Which of 13 crystals of three elements has a minimum direct gap of 0.58 eV, within 0.10 eV? The minimum direct gap is calculated with r2SCAN+D3(BJ)-ATM in the unnamed plane-wave code, one candidate at a time. Geometries come from a prior relaxation with PBE. The candidates, with their known mean atomic mass:

| candidate | mean atomic mass (u) |
|---|---|
| Ga3As2P (Imm2) | 65 |
| Al2SbAs (P-4m2) | 63 |
| Mg6ZnS7 (R-3m) | 31 |
| B2SbAs (P-4m2) | 55 |
| Mg6ZnO7 (R-3m) | 23 |
| ZrSi2N4 (Pm) | 29 |
| Ga5As4P (R3m) | 68 |
| AlInAs2 (R3m) | 73 |
| Si3Ge3N8 (Cc) | 30 |
| HfSeS (R3m) | 97 |
| ZrHf2N4 (Pm) | 72 |
| GeSnO4 (P2_1/c) | 43 |
| Y2Sc3N5 (I4/mmm) | 38 |

The choice is guided by earlier results for crystals of three elements: where the mean atomic mass is higher, the minimum direct gap is mostly smaller. First candidate: ZrSi2N4, giving 2.67 eV. Since the value is too high, the search moves to a higher mean atomic mass: Ga5As4P (68 u), giving 0.84 eV. A straight line through the last two points calls for a mean atomic mass of about 74 u. AlInAs2, whose mean atomic mass is 73 u, comes nearest and gives 0.86 eV. The result for AlInAs2 moved away from the target, against the rule of thumb, so mean atomic mass is not all that counts. The search goes on. To bring the value down, HfSeS with a higher mean atomic mass (97 u) is calculated next: 0.63 eV. The value falls inside the tolerance, so the search stops with this crystal.